It was to be determined at which strain along [11-20] under uniaxial stress the volume per atom of InSb (wurtzite) comes to 36.5 Å³ within 0.1 Å³. Calculations were performed with UPET at the PET-OMat-S level. For this search, computations are limited to the settings 0, +1.2, +2.4 and +3.6 %.

The search was started at +2.4 %. The result was 36.9 Å³.

A value that is too high has been obtained up to this point. Since stretching a crystal usually gives it more volume, the setting +1.2 % is selected next, and the result is 36.7 Å³.

Drawing a straight line through the last two points yields about 0.0 % for the target. The next run was therefore performed at 0 %, giving 36.5 Å³.

The target of 36.5 Å³ is thus met within the tolerance, and the search is ended after three runs.